For TaMoSiC (R3m), I look for the biaxial strain in the (0001) plane that brings the Fermi velocity to 3.784 ×10⁵ m/s, with a tolerance of 0.010 ×10⁵ m/s. Each run is an r2SCAN calculation in GPAW 26.7.0. The settings at which I am able to carry out runs are -0.8, 0, +0.8 and +1.6 %.

A run at 0 % comes first, and it yields 3.939 ×10⁵ m/s. That is too high, and a single run does not tell me which way to go, so I make a second run at -0.8 %. It gives 4.016 ×10⁵ m/s. From the last two runs, a straight line suggests about +1.61 %. I take +1.6 %, the nearest available setting, which gives 3.785 ×10⁵ m/s. With this I have reached 3.784 ×10⁵ m/s within the tolerance, after three runs in all.